This section identifies which of 12 crystals of space group Pm has a band gap of 1.3 eV, within 0.2 eV. We calculated candidates one by one with HSE06 in VASP 6.6.1. We took the structures from earlier relaxations with r2SCAN. The table gives the mean atomic mass, known beforehand for all candidates.

| candidate | mean atomic mass (u) |
|---|---|
| GeSnBiSb3Te8 | 128 |
| Al2Ga2SbAs3 | 67 |
| ZrHfSn2O8 | 53 |
| ZrTi3Si3Ge | 49 |
| ZrHfGe2O8 | 45 |
| ZrSi2GeO8 | 29 |
| Cd10Te3Se5S2 | 98 |
| ZnHg3SeS3 | 105 |
| ZrHfSi2O8 | 38 |
| GaIn2Sb3 | 111 |
| Ti3SiO8 | 25 |
| Ca4ClF7 | 27 |

We guided the choice by a trend seen in earlier results for crystals of space group Pm. Those with a higher mean atomic mass mostly show a smaller band gap.

The first candidate is ZrHfGe2O8. Its band gap is 5.6 eV.

To lower the result, we chose ZnHg3SeS3, whose mean atomic mass is higher (105 u). This gives 0.9 eV.

A linear estimate places the target near a mean atomic mass of 100 u. The closest remaining candidate is Cd10Te3Se5S2, with 98 u, which gives 1.2 eV.

It is therefore the crystal we were looking for. The search took three runs.